This search goes through 15 crystals of space group Ama2 to find one with an effective hole mass of 0.81 mₑ within 0.05 mₑ. The calculations use r2SCAN in VASP, one crystal at a time.

The table below gives the band gap of the candidates, as obtained in earlier calculations.

| candidate | band gap (eV) |
|---|---|
| MgAg2SnS4 | 0.77 |
| In2CdS4 | 1.48 |
| Ga2HgS4 | 1.06 |
| GaInCdS4 | 1.68 |
| CdCu2SiTe4 | 0.53 |
| CdAg2SnS4 | 0.40 |
| Ga4TeSeS2 | 0.36 |
| Zn2GaAgS4 | 0.83 |
| ZnIn2S4 | 1.80 |
| BaHgGeSe4 | 1.64 |
| Zn2AlCuTe4 | 1.06 |
| Ag2GePbO4 | 1.74 |
| Mg2AlAgS4 | 1.97 |
| Al2Ga2SbAs2P | 1.05 |
| CsAg2Br2Cl | 2.65 |

Earlier results for crystals of space group Ama2 show that those with a larger band gap mostly have a larger effective hole mass. This guides the choice of the next candidate. For CdAg2SnS4, the first crystal calculated, the result is 0.32 mₑ. That is below the target, so we choose Zn2GaAgS4, whose band gap of 0.83 eV is larger. It gives 0.53 mₑ. From a linear estimate through the last two results, the target lies near a band gap of 1.40 eV. The closest remaining candidate is In2CdS4, at 1.48 eV, which gives 0.62 mₑ. To bring the value up, we go to a larger band gap. The candidate GaInCdS4, at 1.68 eV, gives 0.69 mₑ. Following a straight line through the last two results, the target should lie near a band gap of 2.02 eV. The closest remaining candidate, Mg2AlAgS4 at 1.97 eV, gives 0.82 mₑ. This crystal is the one sought, and the search ends with five runs in total.